Searching crystals that contain sulfur for a target minimum direct gap

Among 10 crystals that contain sulfur, the aim is to find a crystal with a minimum direct gap of 2.5 eV, within 0.2 eV. The calculations use mTASK in VASP and treat one candidate at a time. The crystal structures had been relaxed with PBEsol before these calculations.

The table below gives the known mean atomic mass of each candidate.

| candidate | structure | mean atomic mass (u) |
|---|---|---|
| BaS3 | P-42_1m | 58.38 |
| PbS | rock salt | 119.63 |
| Na6SeS2 | I4/mmm | 31.23 |
| Li6SeS2 | I4/mmm | 20.53 |
| K6SeS2 | I4/mmm | 41.96 |
| ZnS | P6_3/mmc | 48.72 |
| ZnAg2SiS4 | I-4 | 54.68 |
| ZnCu2SiS4 | I-4 | 43.60 |
| Li2ZnSiS4 | I-4 | 29.45 |
| LaNbS4 | C2/c | 60.01 |

Since earlier results for crystals that contain sulfur show that those with a higher mean atomic mass mostly have a smaller minimum direct gap, the mean atomic mass of each candidate offered a guide to where its minimum direct gap would lie. The search starts with ZnCu2SiS4, which gives a minimum direct gap of 2.9 eV. The result lies above the target. The next candidate therefore has a higher mean atomic mass: ZnS, at 48.72 u, which gives 2.6 eV. This matches the target of 2.5 eV, so the search stops with this crystal.